Using MACE-MPA-0 in MACE 0.3.16, I vary the pressure until the lattice parameter c of ZrNbSiGe (Pmm2) is 4.77 Å to within 0.01 Å. Runs are possible at 0, 3, 6 and 12 GPa and at no other setting.

First setting tried: 3 GPa. Result: 4.82 Å. Result is too high. From physics, pressure usually shortens the lattice parameters. Next I ran 6 GPa, and it gave 4.77 Å. That matches 4.77 Å within tolerance. Done.